# Required biaxial strain in the (0001) plane for a target minimum direct gap in AlBN2 (R3m)

Task: find the biaxial strain in the (0001) plane at which the minimum direct gap of AlBN2 (R3m) reaches 4.26 eV, within 0.01 eV. Calculations use MS2 in VASP. We can run at -1.5, 0, +1.5 and +3 % and at no other setting.

The first run is at +3 %. It gives 4.29 eV.

Too high on the first run, which used an end setting. The remaining settings all lie on one side. Next: +1.5 %. Result: 4.27 eV.

The result is close enough to 4.26 eV. The search ends here, after two runs.